### Picking a crystal by substitution energy among point defects in crystals that contain niobium

Which of 12 point defects in crystals that contain niobium has a substitution energy of 2.71 eV, within 0.20 eV? The substitution energy is calculated with PBE+D3(BJ) in GPAW 26.7.0, one candidate at a time.

The table below lists the change in volume per atom of every candidate, taken from earlier calculations.

```
candidate	crystal structure	defect	change in volume (%)
NbSeS	P-6m2	Ta-doped, cell of 24 atoms	0.13
TiNbSn2S8	P3m1	In-doped, cell of 36 atoms	-0.51
NbW3S8	P-6m2	Sb-doped, cell of 36 atoms	1.53
HfNbS4	P-3m1	Sc-doped, cell of 24 atoms	-1.50
NbWTe2Se2	P-6m2	Sb-doped, cell of 24 atoms	2.94
NbMoTe2Se2	P-6m2	As-doped, cell of 24 atoms	-1.62
NbVSe4	P-6m2	Mo-doped, cell of 24 atoms	-0.67
NbW3Se8	Pmm2	Bi-doped, cell of 24 atoms	4.86
NbS2	P6_3/mmc	Bi-doped, cell of 24 atoms	4.77
Nb4Se5S3	P3m1	As-doped, cell of 36 atoms	-0.94
Nb4TeSe7	P3m1	Sc-doped, cell of 36 atoms	1.09
NbWS4	P-6m2	Br-doped, cell of 24 atoms	1.52
```

For point defects in crystals that contain niobium, the change in volume per atom and the substitution energy mostly rise together in earlier results, with a larger change in volume per atom going with a higher substitution energy. The choice below follows this.

The search begins with Sc-doped Nb4TeSe7, whose substitution energy is -0.57 eV. The result is too low, so the search moves to a larger change in volume per atom. For Bi-doped NbW3Se8, with 4.86 %, the value is 4.35 eV. The last two results, joined by a straight line, point to a change in volume per atom of about 3.60 %. Of those left, Sb-doped NbWTe2Se2 with 2.94 % is nearest. It yields 2.74 eV. The search among the candidates therefore ends with this crystal, whose result lies within the tolerance.